### Picking a crystal by defect formation energy from nitrogen vacancies in crystals that contain nitrogen

Question: which of the 14 nitrogen vacancies in crystals that contain nitrogen has a defect formation energy of 4.2 eV, within 0.1 eV? I calculate the defect formation energy with PET-OMat-S in UPET, one candidate at a time. From earlier calculations I already have the maximum shift of a host atom of each candidate:

| candidate | crystal structure | defect | max. shift of a host atom (Å) |
|---|---|---|---|
| Zr5HfN6 | P-6m2 | N vacancy (site 2 of 3), cell of 35 atoms | 0.07 |
| Si5GeN8 | R-3m | N vacancy (next to 4 Si), cell of 27 atoms | 0.05 |
| TiVCN | P4/mmm | N vacancy, cell of 31 atoms | 0.12 |
| Ga3InN4 | P3m1 | N vacancy (site 1 of 4), cell of 31 atoms | 0.20 |
| Al5InN6 | R3 | N vacancy (site 4 of 4), cell of 23 atoms | 0.04 |
| Al7GaN8 | Pm | N vacancy (site 1 of 8), cell of 31 atoms | 0.02 |
| Sc2AlInN4 | Pmm2 | N vacancy (site 1 of 4), cell of 31 atoms | 0.69 |
| Sc5InN6 | P-3m1 | N vacancy (site 1 of 3), cell of 47 atoms | 0.08 |
| ScAl2N3 | P-3m1 | N vacancy (next to 1 Al and 4 Sc), cell of 35 atoms | 0.11 |
| ZrHfTiN3 | P3m1 | N vacancy (next to 3 Hf and 3 Zr), cell of 23 atoms | 0.03 |
| VMoN2 | P6_3/mmc | N vacancy, cell of 31 atoms | 0.04 |
| ZrSi5N8 | I-4 | N vacancy (next to 3 Si), cell of 27 atoms | 0.17 |
| InAlN2 | I-42d | N vacancy, cell of 31 atoms | 0.23 |
| Sc3AlN4 | P2/m | N vacancy (site 5 of 6), cell of 31 atoms | 0.06 |

I go by a trend from earlier results for nitrogen vacancies in crystals that contain nitrogen: the ones with a larger maximum shift of a host atom mostly have a lower defect formation energy. I begin with the N vacancy in Al7GaN8 and get 4.7 eV. Too high. I switch to a larger maximum shift of a host atom, choosing the N vacancy in Sc5InN6 at 0.08 Å: 3.6 eV. A straight line through the last two results puts the target at a maximum shift of a host atom of about 0.05 Å. Of the candidates left, the N vacancy in Si5GeN8 is nearest (0.05 Å), and it gives 4.2 eV. It matches 4.2 eV within the tolerance, so this is the crystal I wanted.